## Reaching a wanted mean nearest-neighbour distance in AlGaIn2S6 (P-6m2) by adjusting the pressure

We now ask at which pressure the mean nearest-neighbour distance of AlGaIn2S6 (P-6m2) reaches 2.4514 Å, to within 0.0010 Å, and we answer this with calculations using PET-OMat-S in UPET 0.3.1. The calculations, however, can be carried out only at 0, 0.5, 1 and 2 GPa, so any answer has to come from among these settings.

Our first run is made at 2 GPa and returns 2.4400 Å. To correct a value that is too low, we use the fact that pressure usually brings the atoms closer together. It points to 1 GPa as the next setting, for which we find 2.4509 Å. That falls within the tolerance, so no further runs are needed, and the search is complete after two runs.